# A search by maximum gap near the Fermi level among point defects in crystals that contain iodine

Which of 10 point defects in crystals that contain iodine has a maximum gap near the Fermi level of 1.083 eV, within 0.100 eV? We calculate the maximum gap near the Fermi level with PBE in Quantum ESPRESSO, one candidate at a time. Earlier calculations give the distance to the site's neighbours of each candidate, as the following table lists.

```
candidate  crystal structure                                                                 defect  mean distance to neighbours (Å)
BaIF                  P4/nmm                                             Te-doped, cell of 24 atoms                           4.0462
Sr2TlAsI2              P-6m2  In-doped, +0.75% biaxial strain in the (0001) plane, cell of 24 atoms                           3.5365
CuAgHgI4                P222                                             In-doped, cell of 28 atoms                           3.0058
Y3C2I                  P-3m1                                              N-doped, cell of 24 atoms                           2.5449
Cs4HI2F                 Cmmm                                             Cl-doped, cell of 32 atoms                           3.3106
ZrPI                       –                                                          25% Te, sheet                           2.9937
RbKIBr                P4/mmm                                                                 25% Ba                           3.3757
GeSnI4                     –                                                          25% Ag, sheet                           3.0969
RbI                rock salt                                             Se-doped, cell of 32 atoms                           3.6596
CsPbI3                I4/mcm                                                                16.7% S                           2.6416
```

Earlier results for point defects in crystals that contain iodine show that those with a larger distance to the site's neighbours mostly have a larger maximum gap near the Fermi level, and this guides the choice of the next candidate.

We begin with Cl-doped Cs4HI2F and obtain 2.921 eV. Since the value is too high, we choose CsPbI3 with 16.7% S, with a smaller distance to the site's neighbours of 2.6416 Å. The calculation gives 1.110 eV. The search ends with CsPbI3 with 16.7% S, whose value of 1.110 eV meets the target. In total it needs two runs.